This section describes a search for the pressure that brings the minimum direct gap of H4C4NO (C2/c) to 2.714 eV, with a tolerance of 0.007 eV. All runs use r2SCAN+D3(BJ) in the unnamed plane-wave code. Calculations can be performed only at 0, 1.5, 3 and 4.5 GPa.

The search is started at 0 GPa, where 2.821 eV is found.

Because the first run was placed at the end of the available range and its value was too high, the search is restricted to the settings on one side. The next run uses 3 GPa, and 2.714 eV is obtained. This is within the tolerance around the target of 2.714 eV, and the search is ended after two runs.